For AlInCdO4 (R3m), the question is which pressure gives a lattice parameter c of 27.0877 Å, with a tolerance of 0.0100 Å. The runs use PBE in SIESTA. Calculations are available only at 0, 1.5, 3, 4.5 and 6 GPa.

A first run at 4.5 GPa yields 27.0392 Å. So far the value is too low. It is known that pressure usually shortens the lattice parameters, and this points to 3 GPa as the next setting. The calculation there gives 27.0879 Å. The target is reached within the tolerance, and the search finishes here. Between the runs, a value of exactly 27.0877 Å would lie at roughly 3.01 GPa.